# Screening of crystals of four elements for a target band gap

The aim was to identify, among 11 crystals of four elements, a crystal whose band gap equals 6.596 eV to within 0.200 eV. Calculations at the PBE0 level were run with VASP 6.6.1 for one candidate at a time. All structures had been relaxed previously, using r2SCAN. Known values of the mean atomic mass for the candidates are listed as follows.

```
candidate,structure,mean atomic mass (u)
Si2SnCO8,C2,26.2
ZrHfSi2O8,P2,37.8
Y2ScInN4,I-4m2,49.2
ZrHfTi2O8,C222,41.1
Zn2Sn2Sb3P,C2,95.6
BaCaHf2O6,Amm2,63.0
Na4SeSO8,F222,23.6
Mg3Zn2CdO6,Pm,34.3
ZrSi2GeO8,P3m1,29.0
YSc2AlN4,Cmmm,32.7
BaZr2PbO6,P4/mmm,62.3
```

Since, for crystals of four elements, a higher mean atomic mass has mostly been accompanied by a smaller band gap in earlier results, candidates are chosen with this in view.

The first candidate was Zn2Sn2Sb3P, for which a band gap of 1.276 eV was obtained.

The value falls short of the target. Accordingly, ZrHfSi2O8, whose mean atomic mass is lower at 37.8 u, was calculated next and yielded 6.159 eV.

A linear estimate from the last two results indicated a mean atomic mass of about 32.6 u. The nearest remaining candidate, YSc2AlN4 (32.7 u), yielded 1.964 eV.

The result for YSc2AlN4 moved away from the target, contrary to the rule of thumb. The mean atomic mass is therefore not the only factor, and the search was continued. A result below the target was obtained, so Na4SeSO8 was selected, having a lower mean atomic mass of 23.6 u. The calculation gave 6.669 eV.

The target of 6.596 eV is thus met within the tolerance, and the search is concluded after four runs.